Using VASP 6.6.1 with PBEsol, runs at several values of the biaxial strain in the (0001) plane are made until the in-plane stress of ZrMoN2 (P-6m2) is within 1.000 GPa of −7.565 GPa. Runs are available only at the following settings: -1.5, -0.75, +0.75 and +1.5 %.

Starting at +0.75 %, the calculation gives 4.401 GPa. The value so far is too high. Since more stretching needs more tensile stress, the next setting to try is −1.5 %, and it gives −9.356 GPa. The results at −1.5 % and +0.75 % bracket the target. A run at −0.75 %, in between, gives −4.516 GPa. Here the search runs out of settings. The result for −1.5 % and the result for −0.75 % sit on either side of −7.565 GPa, but neither is within the tolerance. Of the two, −1.5 % comes closest with −9.356 GPa. Joining the two results with a straight line reaches −7.565 GPa near −1.22 %.